This search determines the pressure that gives AlNi2Ag (F-43m) a Fermi velocity of 5.694 ×10⁵ m/s within 0.020 ×10⁵ m/s. Each run is a PBE calculation in SIESTA 5.4.2. Results can be obtained for 0, 3, 6 and 12 GPa, and for no setting in between or beyond.

Starting at 0 GPa, the result is 5.344 ×10⁵ m/s. Starting from an extreme setting gave a value that is too low. That leaves settings on one side only, and the next run, with 3 GPa, gives 5.449 ×10⁵ m/s. From a straight line through the two latest points, the target lies at about 10.0 GPa. At 12 GPa, the nearest setting, the result is 5.684 ×10⁵ m/s. The value falls inside the tolerance, which ends the search.

For reference, all runs are tabulated below in the order of execution.

```
pressure (GPa)  mean Fermi velocity (×10⁵ m/s)
0                                        5.344
3                                        5.449
12                                       5.684
```